We want to know at what strain along [001] under uniaxial stress the density of BaSrHfTiO6 (Pmmm) comes to 6.703 g/cm³, give or take 0.005 g/cm³. To find out, we run PBE in GPAW. The available settings are -1.5, -0.75, 0, +0.75 and +1.5 %. Nothing in between can be computed.

Starting at 0 %, we obtain 6.654 g/cm³. A value that is too low has to be corrected, and because stretching a crystal usually lowers its density, the correction means going to -0.75 %. That run gives 6.679 g/cm³. A linear estimate from the last two runs points to about -1.47 %. We take -1.5 %, the closest available setting, and get 6.704 g/cm³. The result lies within the tolerance, which completes the search.